At which strain along [110] under uniaxial stress does the band gap of ZnSe (zinc blende) attain 1.062 eV, within a tolerance of 0.005 eV? This question is addressed by LDA calculations in GPAW 26.7.0. The geometries used here were obtained from an earlier relaxation with r2SCAN. The set of settings at which runs were possible comprises 0, +0.75, +1.5 and +2.25 % and no others.

An initial calculation at +1.5 % yields 1.031 eV.

The first value is below the target, and a single point cannot show the trend. A run at +2.25 % therefore follows, giving 0.999 eV.

A straight line through the last two runs reaches the target at approximately +0.77 %. The nearest available setting, +0.75 %, gives 1.063 eV.

This value lies within the tolerance, and the search therefore ends after three runs.